Goal: find the strain along [001] under uniaxial stress at which the density of Ga2AsP (Cm) reaches 4.50 g/cm³, within 0.01 g/cm³. Calculations with PET-OMat-S in UPET answer this. Calculations are available at -2, -1, 0, +1 and +2 % and at no other settings.

A first calculation at 0 % yields 4.57 g/cm³. Next run: +1 %, chosen because the value is too high and stretching a crystal usually lowers its density. It gives 4.54 g/cm³. Following a straight line through the last two runs, about +2.3 % should hit the target. At +2 %, the nearest setting available, the result is 4.51 g/cm³. This is within the tolerance, so the search ends.